A target in-plane stress of 3.8 GPa, with a tolerance of 0.4 GPa, is set for MgZn2O3 (Cmc2_1). The required biaxial strain in the (010) plane is located by calculations with PBE in VASP. Runs are restricted to -2, -1, +1 and +2 %.

A value of 1.8 GPa results from the initial run at +1 %.

The value obtained so far is too low. Since more stretching needs more tensile stress, +2 % was run next, and 3.6 GPa was obtained.

This lies within the tolerance of the target, and the search is stopped here.